Target: a volume per atom of 18.546 Å³ for Mo3Sb2 (R-3m), within 0.070 Å³. Setting: pressure. Method: revTPSS in VASP 6.6.1. Calculations are available only at 0, 3, 6 and 9 GPa.

At 3 GPa, the result is 18.728 Å³. Because pressure lowers the volume per atom, a result that is too high points to 9 GPa. That setting gives 18.085 Å³. The last two runs suggest, by a straight line, about 4.7 GPa. The closest setting we can use is 6 GPa. It yields 18.391 Å³. Results for 3 GPa and 6 GPa enclose the target of 18.546 Å³. These settings are neighbours, and both miss the tolerance. The best result is 18.391 Å³, for 6 GPa. Interpolating linearly gives an estimate of about 4.6 GPa.